**Selecting from crystals that contain aluminium a crystal with a required effective hole mass**

Which of 11 crystals that contain aluminium has an effective hole mass of 0.176 mₑ, within 0.020 mₑ? To find out, the effective hole mass was calculated for one candidate after another with PBEsol in the unnamed code.

Earlier calculations give the band gap for every candidate, as shown in the following table.

| candidate | structure | band gap (eV) |
|---|---|---|
| Y2Al5GaN8 | P4/mmm | 1.838 |
| AlAgTeSe | I2_12_12_1 | 0.960 |
| Al6BiSbAs4 | C222 | 0.850 |
| Al3Ga2InP6 | P31m | 1.453 |
| Sc3AlBN5 | Cm | 0.709 |
| Al2In2SbP3 | Amm2 | 0.548 |
| Al4GaN5 | R3m | 2.826 |
| AlGaO3 | R32 | 4.029 |
| Sc2AlIn2N5 | R-3m | 1.353 |
| LiAlS2 | P6_3/mmc | 1.858 |
| Al3Ga3As4P2 | P1 | 1.343 |

In earlier results for crystals that contain aluminium, the band gap and the effective hole mass mostly rise together, with a larger band gap going with a larger effective hole mass, and this guided the choice.

First, Al3Ga2InP6 was calculated, and the result is 0.309 mₑ. The value is above the target, so the next candidate has a smaller band gap. This is AlAgTeSe (0.960 eV), which gives 0.304 mₑ. Since the result is too high, I moved to Al2In2SbP3, whose band gap is smaller at 0.548 eV, and this gives 0.186 mₑ. This lies close enough to the target of 0.176 mₑ, so the search ended with this crystal after three runs.